The formation energy across crystals that contain calcium and the choice of a candidate

Which of 8 crystals that contain calcium has a formation energy of -1.7159 eV/atom, to within 0.0600 eV/atom? To answer this, the formation energy is calculated candidate by candidate with PBE+D3(BJ), using the unnamed code. The following table lists the mean atomic mass of each candidate, which is already known.

| candidate | mean atomic mass (u) |
|---|---|
| Ca3MgCl8 (C2/m) | 35.7 |
| CaBiS2F (P4/nmm) | 66.4 |
| CaCdI4 (P2/m) | 110.0 |
| CaPb3I8 (P-3m1) | 139.7 |
| Ca2CuBr2O2 (I4/mmm) | 47.9 |
| Sr2CaFe2Sb2O8 (I4/mmm) | 46.6 |
| CaTe3N (R-3) | 87.4 |
| CaAsTe3 (R-3) | 99.6 |

Among crystals that contain calcium, a higher mean atomic mass has in earlier results mostly gone together with a higher formation energy. The search uses this to decide which candidate to try.

1. We begin with CaTe3N, and the calculation gives -0.1255 eV/atom.
2. The result is above the target, so we continue with Ca3MgCl8, a candidate with a lower mean atomic mass (35.7 u), and obtain -2.4026 eV/atom.
3. By a straight line through the last two results, the target lies near a mean atomic mass of 51.3 u. Ca2CuBr2O2 comes closest among the rest (47.9 u) and gives -2.0522 eV/atom.
4. From the last two results on a straight line, the target lies at about 59.6 u in mean atomic mass. The run on CaBiS2F (66.4 u) gives -1.8872 eV/atom.

In total, four runs were carried out, and the search ends without locating the wanted crystal. From the trend in the results and the guiding rule, its mean atomic mass ought to lie between 66.4 u and 87.4 u, but the remaining candidates all fall outside this window. The nearest value found belongs to CaBiS2F and amounts to -1.8872 eV/atom.